Tuning the volume per atom of SiPb2 (Imm2) by strain along [100] under uniaxial stress

Calculations with LDA, run in SIESTA, were set up to find the strain along [100] under uniaxial stress at which the volume per atom of SiPb2 (Imm2) reached 32.67 Å³, give or take 0.01 Å³. Only a fixed set of settings was available for the simulations: -1.5, -0.75, 0, +0.75 and +1.5 %.

At +0.75 %, the starting point, the result was 32.75 Å³. With the current value too high, the search drew on a basic fact: stretching a crystal usually gives it more volume. Following it, the next run was made at 0 % and gave 32.67 Å³. That settled it. The result lay within the tolerance, and two runs had been enough.